The biaxial strain in the (001) plane at which the maximum atomic spin moment of Al2CoAg (P4/mmm) comes to 0.530 μB, within 0.010 μB, is sought. Calculations were performed with r2SCAN in VASP. All calculations were performed on structures previously relaxed with PBEsol. No settings other than -3.6, -2.4, -1.2 and 0 % were considered in the calculations.

The value obtained in the first run, at 0 %, is 0.739 μB. A value that was too high was obtained in the first run, which used one of the two extreme settings. The remaining candidates all lay on one side, and −2.4 % was taken next. The result was 0.626 μB. The target is estimated at about −4.4 % by a straight line through the two latest runs. The nearest setting that can be used is −3.6 %, and it gives 0.530 μB. The target 0.530 μB is thereby reached within the tolerance, and no further runs were made.